**A screen of crystals that contain oxygen by refractive index**

We look for a crystal with a refractive index of 2.072, allowing 0.010, among 12 crystals that contain oxygen. One candidate at a time is calculated with PBEsol+D3(BJ) in VASP 6.6.1. Before these calculations, the structures had been relaxed with another method, r2SCAN. The following table collects the band gap of the candidates from earlier calculations.

| candidate | structure | band gap (eV) |
|---|---|---|
| Al3InO6 | R-3 | 3.8 |
| MgAl2O4 | spinel | 5.3 |
| K2BrClO6 | R3m | 4.4 |
| Sr2SiGeO6 | Fm-3m | 1.3 |
| MgZnO2 | Pmc2_1 | 2.0 |
| Al2O3 | R-3c | 6.1 |
| Al3GaO6 | R-3 | 4.9 |
| SrSiO3 | cubic perovskite | 2.9 |
| Ca2SiO4 | I4/mmm | 4.2 |
| SrBi2O6 | P-31m | 1.3 |
| KBrO3 | R3m | 3.7 |
| AlCuO2 | P6_3/mmc | 2.0 |

To choose among the candidates, we use what earlier results for crystals that contain oxygen show: a larger band gap mostly comes with a lower refractive index.

First calculated is MgAl2O4, and the result is 1.754.

The value is too low. A smaller band gap should help, so SrSiO3 (2.9 eV) is next. Its result is 1.994.

The result falls short, and the next choice is MgZnO2, whose band gap of 2.0 eV is smaller. It yields 1.928.

Contrary to the rule of thumb, MgZnO2 takes the value further from the target. Clearly the band gap is not the only factor, and we go on. Since the result lies below the target, we turn to a crystal with a smaller band gap. This is Sr2SiGeO6, at 1.3 eV, and it gives 2.073.

This is close enough to 2.072, so this crystal is the answer to the search.